## Finding a suitable lattice parameter c among crystals of space group Ibam that contain oxygen

We ask which of 9 crystals of space group Ibam that contain oxygen has a lattice parameter c of 6.00 Å, within 0.04 Å. The lattice parameter c is calculated with MACE-MPA-0 in MACE, one candidate at a time.

The table below lists the mean atomic mass of each candidate, which is already known.

```
candidate  mean atomic mass (u)
Na3LiO2                    18.0
LiAg3O2                    60.4
Na2ZnO2                    28.7
ZnGeO3                     37.2
CuAg3O2                    69.9
ZnSnO3                     46.4
ZnSiO3                     28.3
Ba2I2O                    108.9
Sr2I2O                     89.0
```

Earlier results give a useful pointer here: among crystals of space group Ibam that contain oxygen, those with a higher mean atomic mass tend, in most cases, to have a larger lattice parameter c as well.

1. The first candidate is Ba2I2O, and its lattice parameter c comes out as 6.94 Å.
2. Since the value is too high, we move to a crystal with a lower mean atomic mass, namely ZnSnO3 at 46.4 u. Its result is 5.98 Å.

Since this result falls within the tolerance, this is the crystal that was sought, found after two runs.